Objective: find the thickness of a film with (10-10) faces at which the band gap of AlAs (wurtzite) reaches 1.54 eV within 0.03 eV. Each run is a PBE+D3(BJ)+SOC calculation in GPAW. Structures used in these calculations had been relaxed with r2SCAN. Runs are available only at the following settings: 3.5, 7, 10.5 and 14 Å.

At 3.5 Å, the calculated value is 2.53 eV. The initial run, at the outermost available setting, gave a value that is too high. One side of the range is left. 7 Å is tried next and yields 1.61 eV.

The change was in the right direction but too small. Continuing to 10.5 Å gives 1.53 eV. This value lies within the tolerance around the target of 1.54 eV, so the search stops here.